We look for the share of Pt replaced by Rh at which the lattice parameter a of Pt (fcc) equals 3.86 Å, allowing a tolerance of 0.01 Å. The answer comes from calculations with rev-vdW-DF2 in CP2K. The data set covers the settings 0, 25, 50, 75 and 100 % and no others.

At 0 %, the starting point, the result is 3.96 Å. The search began at one boundary of the settings, where the value proved too high. Moving to the only side left, it tries 25 % and finds 3.92 Å. The direction was right but the step too short. A run further on, at 50 %, gives 3.89 Å. From the last two runs, a linear estimate places the target at roughly 75 %. The next run is at 75 %, the closest available setting, and yields 3.86 Å. This meets the target within the tolerance, and the search stops after four runs.